### A target volume per atom among crystals that contain aluminium

Here we search 15 crystals that contain aluminium for one whose volume per atom comes to 14.8 Å³ within 0.6 Å³. Calculations with SevenNet-l3i5 in SevenNet are run for one candidate at a time.

Here are the candidates with their mean atomic mass, which is known in advance.

| candidate | structure | mean atomic mass (u) |
|---|---|---|
| TiAl4Mo | F222 | 42 |
| YAlGa | Cmcm | 62 |
| ScAl2GaN4 | Cm | 28 |
| AlIn3As2P2 | Fmm2 | 73 |
| SrAl2 | cubic Laves | 47 |
| Ta3AlC | Pm-3m | 116 |
| AlPd | Pnma | 67 |
| AlGa4SbAs4 | Cm | 73 |
| Sr2TaAlO6 | R-3 | 48 |
| AlGaPN | Pmc2_1 | 35 |
| ZnAl2Se4 | spinel | 62 |
| AlCu2Ag | P3m1 | 65 |
| NbAlO4 | P2_12_12 | 31 |
| MnAl4Co2Ni | Cmmm | 42 |
| YAl2N3 | Immm | 31 |

To choose among the candidates, we relied on a trend seen in earlier results for crystals that contain aluminium: a higher mean atomic mass mostly goes with a larger volume per atom.

1. We begin the search with TiAl4Mo and obtain a volume per atom of 15.6 Å³.
2. Since we are above the target, we look for a lower mean atomic mass. For AlGaPN it is 35 u, and the result is 15.2 Å³.

That matches the target of 14.8 Å³, and so this crystal is the one sought. The search took two runs in total.